The aim is to find the strain along [001] under uniaxial stress for which Nb2O5 (C2/m) has a band gap of 3.93 eV, to within 0.02 eV. Calculations with HSE06, carried out in VASP 6.6.1, serve this purpose. For this purpose, computations are limited to the values -1.2, 0, +1.2 and +2.4 %.

The starting point is 0 %, which gives 3.80 eV. The result lies below the target. Since one run alone does not show which way to go, a further calculation follows at +2.4 %. It yields 4.03 eV. Drawing a straight line through the two most recent runs gives an estimate of about +1.4 %. Of the available settings, +1.2 % lies nearest, and the run there gives 3.92 eV. The target of 3.93 eV is met at +1.2 %, where the result is 3.92 eV. In all, three runs were made.

All of the runs are collected below, in the sequence in which they were made.

```
strain (%)  band gap (eV)
0                    3.80
2.4                  4.03
1.2                  3.92
```